Which of 13 crystals of space group P6/mmm has a Grüneisen parameter of 2.24, within 0.04? We calculate the Grüneisen parameter for one candidate at a time, with PBEsol in VASP 6.6.1. We start from the Debye temperature values of the candidates, which come from earlier calculations:

\begin{tabular}{lr}
\hline
candidate & elastic Debye temperature (K) \\
\hline
Ti & 475.25 \\
ScB2 & 1119.05 \\
Mg3ScB8 & 1078.49 \\
NaHg2 & 134.44 \\
NiSn & 323.92 \\
MgTi3B8 & 1206.07 \\
LaHg2 & 178.84 \\
NbB2 & 880.49 \\
SrZn5 & 302.83 \\
VB2 & 1163.50 \\
LuB2 & 631.66 \\
Mg3TiB8 & 1088.28 \\
Hf3TiB8 & 790.16 \\
\hline
\end{tabular}

Earlier results show a rule for crystals of space group P6/mmm: if the Debye temperature is higher, the Grüneisen parameter is mostly smaller. The choice follows this rule.

Candidate one is Ti, and its Grüneisen parameter is 1.25. Since the value is too low, the next candidate has a lower Debye temperature: NaHg2 with 134.44 K, giving 2.25. This is the crystal we were looking for.